Among 11 crystals of four elements, a crystal with an effective electron mass of 0.416 mₑ within 0.010 mₑ is sought. The effective electron mass is calculated for one candidate at a time, with PBEsol in GPAW 26.7.0.

The table below lists the minimum direct gap of each candidate, taken from earlier calculations.

| candidate | minimum direct gap (eV) |
|---|---|
| HfZn4SiO8 (I-4) | 2.5 |
| LaSc2BiO6 (P-3m1) | 2.1 |
| HfSnPb2O6 (R3m) | 3.0 |
| La2YAlO6 (P4/mmm) | 1.7 |
| ZrHfGe2O8 (C222) | 3.1 |
| MgZnSeS (Pmm2) | 2.0 |
| LaTaGe2O8 (I-4m2) | 3.0 |
| SiGe3Sn2N8 (C2/m) | 0.9 |
| Mg5HgSe2S4 (P3m1) | 1.3 |
| BaHg2Si2Se7 (Pc) | 1.0 |
| BaSrBi4O12 (P2/m) | 1.5 |

Earlier results for crystals of four elements show that those with a larger minimum direct gap mostly have a larger effective electron mass. For crystals of four elements, this is used to guide the choice. For Mg5HgSe2S4, the first candidate, an effective electron mass of 0.208 mₑ is obtained. With the result too low, HfZn4SiO8 is calculated next, as its minimum direct gap of 2.5 eV is larger. The value obtained is 0.329 mₑ. A larger minimum direct gap is sought because the last value is too low. The candidate LaTaGe2O8 (3.0 eV) is taken and gives 0.418 mₑ. This result is close enough to 0.416 mₑ, and the crystal is taken as the one sought. In total, three runs were made.